Which of 13 crystals that contain cadmium has a longitudinal speed of sound of 3.57 km/s, within 0.10 km/s? We calculated the longitudinal speed of sound with PBEsol in GPAW, one candidate at a time.

The table below lists the volume per atom of each candidate from earlier calculations.

```
candidate,structure,volume per atom (Å³)
Cd2HgTe3,P3m1,34.07
CdSnO3,R32,12.83
Y4Cd3Hg,Im-3m,24.88
NaAlCd2Te4,I-42m,33.78
InCd2AgSe4,I-42m,27.62
InCdBiTe,R3m,35.80
CdPtS2,P4/mmm,17.28
CdO,wurtzite,16.05
Li2CdCl4,spinel,21.07
CdGeH2O4,Pm,8.92
Cd2Hg2SeS3,P3m1,25.94
Ga2CdPbAs4,I-42m,26.02
CsKCdSe2,P-4m2,34.18
```

Earlier results for crystals that contain cadmium show that those with a larger volume per atom mostly have a lower longitudinal speed of sound. We used this to guide the choice.

1. The first calculation, for Ga2CdPbAs4, gives 3.98 km/s.
2. The result exceeds the target. NaAlCd2Te4, with its larger volume per atom of 33.78 Å³, gives 3.13 km/s.
3. The linear estimate for the volume per atom is 29.76 Å³. Among those left, InCd2AgSe4 is closest, at 27.62 Å³. Its value is 3.59 km/s.

Its value matches 3.57 km/s within the tolerance, so this crystal is the one we looked for.